Our task is to find the biaxial strain in the (001) plane for which the mean nearest-neighbour distance of Sr2HfTiO6 (Pmm2) comes to 2.1119 Å, allowing a deviation of 0.0040 Å. The calculations are done with PBEsol in VASP. Runs were not possible at arbitrary settings. We could use -3, -1.5, 0, +1.5 and +3 % and no others.

A first run at 0 % returns 2.0871 Å.
The result so far is too low. Since stretching a crystal usually moves its atoms apart, the next setting should lie on the side that corrects this, so we ran +3 %, which gave 2.1131 Å.
That is close enough to the target of 2.1119 Å, and no further runs were needed. In total the search took two runs.